### How the biaxial strain in the (001) plane is chosen to give InFePN (Pmm2) a wanted density of states near the Fermi level

The task is to find the biaxial strain in the (001) plane at which InFePN (Pmm2) has a density of states near the Fermi level of 0.572 states/eV per atom, within 0.008 states/eV per atom. For this, calculations are made with r2SCAN in GPAW. The structures were not relaxed in these calculations. They had already been relaxed with PBEsol. Calculations can be run only at the following settings: -1.5, 0, +1.5 and +3 %.

The search is started at -1.5 %, where 0.410 states/eV per atom is obtained. The first run was made at an end of the range, and the value obtained was too low. Only the settings on one side therefore remain, so +1.5 % is tried next. It gives 0.497 states/eV per atom. A straight line through the last two runs reaches the target at about +4.1 %. The nearest setting available is +3 %, where 0.571 states/eV per atom is obtained. This is within the tolerance, so the search is complete.

The runs are collected in the following table in the order in which they were carried out.

| strain (%) | DOS within 0.2 eV of the Fermi level (states/eV per atom) |
|---|---|
| -1.5 | 0.410 |
| 1.5 | 0.497 |
| 3 | 0.571 |